We sought, among 11 crystals that contain antimony, a crystal with a transverse speed of sound of 1.9 km/s to within 0.1 km/s. Candidates were calculated one after another with PET-OMat-S+D3(BJ) using UPET 0.3.1.

The following table gives the known mean atomic mass of each candidate.

\begin{tabular}{lrr}
\hline
candidate & structure & mean atomic mass (u) \\
\hline
Al3SbAs2 & C222 & 58.76 \\
Ga3InSb4 & P-43m & 101.38 \\
LuY2Ni3Sb3 & P3m1 & 99.35 \\
AlGaInSbAs2 & Pm & 80.52 \\
RbMgSb & P4/nmm & 77.18 \\
ZnAlSbTe & R3m & 85.43 \\
InBSbP & R3m & 69.59 \\
Al5Sb3Te3 & Pmm2 & 80.27 \\
In5Sb2As3 & C2 & 104.24 \\
BiSb7Te12 & R3m & 129.62 \\
Ga4InSbAs4 & R3m & 81.52 \\
\hline
\end{tabular}

The choice of candidates was guided by earlier results for crystals that contain antimony, in which a higher mean atomic mass mostly goes with a lower transverse speed of sound.

For LuY2Ni3Sb3, the first candidate, the calculation yields 2.9 km/s. The value lies above the target. The next candidate, BiSb7Te12, has a higher mean atomic mass of 129.62 u and gives 1.5 km/s. As the result falls short of the target, we turned to a crystal with a lower mean atomic mass, namely In5Sb2As3 (104.24 u), which yields 2.0 km/s. This crystal thus satisfies the target of 1.9 km/s within the tolerance and is the one sought.